Setting the pressure to reach a wanted density for CuSiSb2 (P4/mmm)

The task: find the pressure at which CuSiSb2 (P4/mmm) has a density of 7.296 g/cm³, give or take 0.020 g/cm³. Each trial is a PBEsol calculation run in GPAW 26.7.0. For this exercise, a calculation can be done at 0, 2, 4 and 6 GPa, but not in between or beyond these values.

Run one is at 6 GPa and yields 7.601 g/cm³. With the result too high, we use a piece of physics: pressure raises the density. That puts the next setting at 2 GPa, and the calculation gives 7.307 g/cm³. That is within the tolerance of the target, so no further runs are needed.